### Finding the biaxial strain in the (100) plane that gives AlAgTe2 (I-42d) a chosen in-plane stress

At which biaxial strain in the (100) plane does the in-plane stress of AlAgTe2 (I-42d) reach 0.83 GPa, within 0.20 GPa? We answer this with r2SCAN calculations in VASP 6.6.1. The setting must come from the list -3, -1.5, +1.5 and +3 %, as these are the only values at which a run is possible.

At +3 %, the starting point, the calculation yields 1.49 GPa.

The value so far is too high. Since more stretching needs more tensile stress, the next run moves to +1.5 %, which gives 0.77 GPa. With this value inside the tolerance, the search stops. It takes two runs in all.